Among 15 crystals that contain lanthanum, one with an elastic constant C11 of 297.8 GPa to within 9.0 GPa was sought. Candidates were calculated one at a time with SevenNet-l3i5 in SevenNet.

Each candidate's volume per atom has been obtained in earlier calculations. The values are summarised in the following table.

<table>
<tr><th>candidate</th><th>volume per atom (Å³)</th></tr>
<tr><td>La3Pd2 (R-3)</td><td>28.32</td></tr>
<tr><td>LiLaRu2O6 (P4/mmm)</td><td>12.32</td></tr>
<tr><td>NaLaRu2O6 (P4/mmm)</td><td>12.43</td></tr>
<tr><td>La2ScIn9 (P-3m1)</td><td>26.18</td></tr>
<tr><td>La6ZnSiC2 (P4/mmm)</td><td>27.64</td></tr>
<tr><td>LaTa2TlO7 (P4/mmm)</td><td>15.74</td></tr>
<tr><td>La2O3 (P-4m2)</td><td>18.80</td></tr>
<tr><td>LaCeTa2SeS (P4mm)</td><td>25.17</td></tr>
<tr><td>La2AsO2 (I4/mmm)</td><td>21.07</td></tr>
<tr><td>LaGa3B4O12 (R32)</td><td>10.25</td></tr>
<tr><td>RbLaHf2S6 (P4/mmm)</td><td>24.45</td></tr>
<tr><td>LaScIn6 (P4/mmm)</td><td>25.30</td></tr>
<tr><td>LaFeSe3 (cubic perovskite)</td><td>22.06</td></tr>
<tr><td>RbLaZr2O6 (P4/mmm)</td><td>14.73</td></tr>
<tr><td>KLaIrO4 (I4mm)</td><td>14.27</td></tr>
</table>

In earlier results for crystals that contain lanthanum, a larger volume per atom usually came with a lower elastic constant C11. Candidates were selected with this in mind.

Calculation starts with LaTa2TlO7, which gives 237.8 GPa. Since the value is below the target, the next choice is LiLaRu2O6, whose volume per atom is smaller at 12.32 Å³. The result is 255.7 GPa. Since the value falls short, a candidate with a smaller volume per atom comes next. That is LaGa3B4O12 (10.25 Å³), which gives 295.9 GPa. This matches 297.8 GPa within the tolerance, and the search ends with this crystal.